### Screening crystals of space group Pn-3m by maximum zone-centre phonon frequency without LO shift

I look for a maximum zone-centre phonon frequency without LO shift of 132.1 cm⁻¹, within 20.0 cm⁻¹, among 10 crystals of space group Pn-3m. Each candidate is calculated separately with PET-MAD-S 1.6 in UPET 0.3.1. The table gives the known mean atomic mass of every candidate.

```
candidate  mean atomic mass (u)
Li2O                       10.0
Cu2Se                      68.7
Hg3P2                     132.7
Ag2O                       77.2
Ag2S                       82.6
Hg3Bi2                    203.9
Cu2S                       53.1
Cu2O                       47.7
Au2S                      142.0
Hg3As2                    150.3
```

I rely on a trend seen in earlier results for crystals of space group Pn-3m: a higher mean atomic mass usually means a lower maximum zone-centre phonon frequency without LO shift. Starting with Li2O: 770.2 cm⁻¹. The result is above the target, so the next pick has a higher mean atomic mass. That is Hg3Bi2, with 203.9 u, and it gives 94.3 cm⁻¹. That is below the target. Next is Hg3As2, with a lower mean atomic mass of 150.3 u. Result: 128.6 cm⁻¹. This crystal fits, which ends the search.